### The minimum direct gap of crystals that contain oxygen: selecting a candidate with a desired value

The search covers 12 crystals that contain oxygen, of which one with a minimum direct gap of 6.7 eV, to within 0.2 eV, is required. Each candidate is calculated individually with DD-r2SCANH in VASP. Prior to these calculations, all structures were relaxed with HSE06.

The following table lists the candidates together with their known mean atomic mass.

```
candidate    structure  mean atomic mass (u)
ZrO2          I4_1/amd                 41.07
BaMoO4          I4_1/a                 49.55
PNO         I2_12_12_1                 20.33
ZrO2              Pbcn                 41.07
AlAgO2            R-3m                 41.71
BaSrScBiO6          R3                 57.49
GaAgO2            R-3m                 52.40
ZrO2            rutile                 41.07
Ge2Bi2O7         Fd-3m                 61.38
MgSiO3            Cmcm                 20.08
TeO2          P4_12_12                 53.20
KTaO3             Cmmm                 53.61
```

Among crystals that contain oxygen, a higher mean atomic mass has in earlier results mostly gone together with a smaller minimum direct gap. The search draws on this tendency.

The search begins with GaAgO2, whose minimum direct gap is calculated to be 3.7 eV.

The result lies below the target. A candidate with a lower mean atomic mass is therefore selected, namely PNO, at 20.33 u, and its calculation yields 9.0 eV.

To lower the result, the search moves to a higher mean atomic mass, selecting ZrO2 (Pbcn) (41.07 u). The value obtained is 6.6 eV.

This identifies the crystal sought, and the search concludes after three runs.